Choosing the strain along [111] under uniaxial stress for a desired volume per atom in HfW2 (cubic Laves)

This section determines the strain along [111] under uniaxial stress for which HfW2 (cubic Laves) attains a volume per atom of 18.441 Å³, to within 0.008 Å³, using PBE calculations in Quantum ESPRESSO. Runs can be carried out only at -1, -0.5, 0, +0.5 and +1 %, so the answer has to be found among these settings.

Starting at 0 %, the calculation returns 18.420 Å³. So far the value is too low. Since stretching a crystal usually gives it more volume, the next setting should lie on the side that corrects this, and +0.5 % was chosen. It gave 18.458 Å³. The target of 18.441 Å³ lies between the results for 0 % and +0.5 %, which are neighbouring settings, yet neither result falls within the tolerance. The closest is +0.5 %, with 18.458 Å³. A straight line between the two results reaches the target at about +0.28 %.